**Selecting among crystals that contain carbon a crystal with a prescribed effective electron mass**

From 12 crystals that contain carbon, a crystal is to be identified whose effective electron mass is 0.31 mₑ, within 0.04 mₑ. The effective electron mass is obtained one candidate at a time from PBE calculations in Quantum ESPRESSO. The minimum direct gap of each candidate is known from earlier calculations and is listed below.

| candidate | structure | minimum direct gap (eV) |
|---|---|---|
| CaCO3 | Pnma | 4.739 |
| TiC | zinc blende | 0.458 |
| MgCO3 | Pnma | 4.587 |
| MgCN2 | R-3m | 4.640 |
| Si7GeC8 | R3m | 3.007 |
| Li2CO3 | P6_3/m | 5.376 |
| CaCN2 | R-3m | 4.373 |
| K2CO3 | C2/c | 3.766 |
| Ca2SiCO6 | R32 | 4.005 |
| CO2 | I-4m2 | 8.004 |
| Si4SnC5 | Cm | 1.373 |
| SiC | Imm2 | 1.140 |

The choice is guided by earlier results for crystals that contain carbon: where the minimum direct gap is larger, the effective electron mass is mostly larger as well.

For K2CO3, the first candidate, the calculation gives 0.60 mₑ. The result lies above the target. The next choice is therefore Si4SnC5, whose minimum direct gap of 1.373 eV is smaller. Its result is 0.30 mₑ. As this agrees with the target value of 0.31 mₑ within the tolerance, this crystal is the one sought.